For MgGe2PbN4 (Cm), which pressure gives a density of 6.92 g/cm³, within 0.03 g/cm³? Each run is a MACE-MPA-0 calculation in MACE 0.3.16. Runs can be made only at 0, 2.5, 5, 7.5 and 10 GPa. Settings in between cannot be run.

The first run is at 0 GPa. It gives 6.31 g/cm³. Because pressure raises the density and the current value is too low, the next setting to try is 5 GPa. This yields 6.68 g/cm³. Draw a straight line through the last two results. It meets the target at roughly 8.2 GPa. Next run: 7.5 GPa, giving 6.81 g/cm³. By a linear estimate the target lies near 9.6 GPa. The nearest setting available is 10 GPa. Result: 6.94 g/cm³. The tolerance is met. The search stops here.